Screening single layers that contain chlorine for a target electron affinity

Using VASP 6.6.1 with rVV10, I went through 8 single layers that contain chlorine one at a time to find one with an electron affinity of 5.231 eV, within 0.060 eV.

The table lists the band gap of each candidate, known from previous calculations.

| candidate | band gap (eV) |
|---|---|
| CoCl2 | 0.5 |
| MnNiBr2Cl2 | 0.2 |
| CaCl2O4 | 2.7 |
| FeCl3 | 0.3 |
| MnCl3 | 0.6 |
| TiGaCl6 | 0.3 |
| CdNiCl4 | 1.4 |
| MnZnCl4 | 1.7 |

Past results on single layers that contain chlorine point one way. A larger band gap usually comes with a smaller electron affinity, and that helps decide what to try.

1. I started with FeCl3, which gives an electron affinity of 6.928 eV.
2. The result is above the target, so the next candidate should have a larger band gap. CdNiCl4 has 1.4 eV and comes out at 5.808 eV.
3. That's too high, so next is a crystal with a larger band gap: MnZnCl4, at 1.7 eV. It gives 4.729 eV.

Nothing found after three runs. The goal was 5.231 eV, and the results point to a band gap somewhere between 1.4 eV and 1.7 eV. No candidate left to try sits in that range. The nearest value came from MnZnCl4, with 4.729 eV.